## Search for a given longitudinal speed of sound among crystals that contain nitrogen

Among 9 crystals that contain nitrogen, the one sought has a longitudinal speed of sound of 9.381 km/s, allowing 0.100 km/s. Its longitudinal speed of sound is obtained candidate by candidate with PET-MAD-S 1.6 in UPET 0.3.1. Known values of the volume per atom from earlier calculations are collected for all candidates here.

| candidate | structure | volume per atom (Å³) |
|---|---|---|
| Zr2Hf3N5 | R-3m | 11.847 |
| Sc6AlIn3N10 | Pm | 11.367 |
| HfTiNbN3 | P3m1 | 10.699 |
| Y3Sc2InN6 | P3m1 | 13.190 |
| AlGa2N3 | I-4m2 | 11.058 |
| TaWCN | Cm | 10.708 |
| Si3Ge3N8 | C2 | 10.343 |
| Ti2Nb2CN3 | Cmmm | 10.396 |
| Sc3Al2N5 | Immm | 10.096 |

In earlier results for crystals that contain nitrogen, crystals whose volume per atom is larger mostly had a lower longitudinal speed of sound. The search follows this rule within the family.

The first candidate is HfTiNbN3, with a longitudinal speed of sound of 6.522 km/s. With the result too low, Sc3Al2N5 is chosen for its smaller volume per atom of 10.096 Å³. It returns 10.193 km/s. On a straight line through the previous two results, the target falls at a volume per atom of about 10.229 Å³. Next is Si3Ge3N8 (10.343 Å³), giving 9.400 km/s. This is the crystal the search was looking for, found after three runs.